The question here is at which biaxial strain in the (0001) plane the effective hole mass of BePdF6 (R-3) reaches 3.29 mₑ, within 0.01 mₑ, and we answer it with PBE calculations in VASP. Keep in mind, though, that runs are possible at -3.6, -2.4, -1.2 and 0 % and nowhere in between.

Beginning at 0 %, the result is 3.16 mₑ.

An extreme setting was tried first, and its value is too low. The search therefore moves to the remaining side, starting with -2.4 %, which yields 3.29 mₑ. This lands close enough to 3.29 mₑ, so we are done after two runs.